**Which of the crystals that contain niobium reaches a wanted bulk modulus**

Here I try to find, out of 12 crystals that contain niobium, one whose bulk modulus is 147.4 GPa within 8.0 GPa. Each candidate is calculated separately with PET-OMat-S in UPET.

For each candidate, the formation energy is available from earlier calculations:

| candidate | structure | formation energy (eV/atom) |
|---|---|---|
| ScNbGe2Te2 | P4mm | -0.59 |
| TaNbBi2 | Imm2 | 0.50 |
| Ta3Nb2Ru5 | P2/m | -0.31 |
| ScNbGe2 | Amm2 | -0.41 |
| Nb2WCN2 | Amm2 | -0.74 |
| Hf2NbCN2 | P3m1 | -1.37 |
| Zr4NbN5 | Immm | -1.64 |
| NbCoSi | P-62m | -0.62 |
| Nb3Bi | Pm-3n | 0.06 |
| NbSnPbC | P3m1 | 0.66 |
| Ti2NbN3 | I4/mmm | -1.48 |
| NbWMo2Si2C2 | P3m1 | -0.15 |

In earlier results for crystals that contain niobium, the bulk modulus mostly falls as the formation energy rises, so a higher formation energy points to a lower bulk modulus. I picked candidates on that basis. The first candidate is NbSnPbC, with a bulk modulus of 58.8 GPa. Since the value is below the target, I choose NbWMo2Si2C2, whose formation energy is lower at -0.15 eV/atom. Its result is 236.9 GPa. Drawing a straight line through the last two results, I expect the target at a formation energy of about 0.26 eV/atom. Nb3Bi, with 0.06 eV/atom, is nearest and gives 144.4 GPa. This crystal meets the target of 147.4 GPa, which ends the search.